# Searching crystals of space group C2/m for a given band gap

The search covers 13 crystals of space group C2/m, looking for a band gap of 4.084 eV give or take 0.200 eV. Each candidate is calculated in turn, with LAK in VASP. Crystal structures were relaxed with PBEsol before these calculations.

The mean atomic mass of each candidate is already known and is listed below.

| candidate | mean atomic mass (u) |
|---|---|
| Sc3InN4 | 38.2 |
| LiNbSe3 | 67.4 |
| BaGeP2O8 | 33.3 |
| Zr3Hf2O10 | 52.7 |
| In2Ag | 112.5 |
| BaNi2GeAs | 80.5 |
| LiNbS3 | 39.2 |
| In2O3 | 55.5 |
| La8TeSe2SO8 | 77.8 |
| CoCu | 61.2 |
| Cu2AgPt | 107.5 |
| Mg3Bi2 | 98.2 |
| LiNbO3 | 29.6 |

Among crystals of space group C2/m, a higher mean atomic mass has mostly gone with a smaller band gap in earlier results. The search uses this as a guide, within crystals of space group C2/m.

Starting with LiNbS3, the result is 0.830 eV. Below the target, so the search moves to a lower mean atomic mass. LiNbO3, with 29.6 u, gives 4.149 eV. The crystal matches the target of 4.084 eV, so no further crystals need checking.